### The Young's modulus of Re (hcp) as a function of pressure

At what pressure is the Young's modulus of Re (hcp) equal to 364 GPa, within 2 GPa? We settle this with PET-OMAD-S calculations in UPET 0.3.1. Only the settings 0, 2, 4 and 8 GPa can actually be computed here.

A first run at 0 GPa comes out at 347 GPa.

We started at the edge of the range and landed too low. From here the search can only go one way, so we try 2 GPa. This gives 355 GPa.

Drawing a straight line through the last two results, we expect the target at about 4.2 GPa. At 4 GPa, the nearest setting we can use, the result is 364 GPa.

This lands close enough to 364 GPa, and we stop.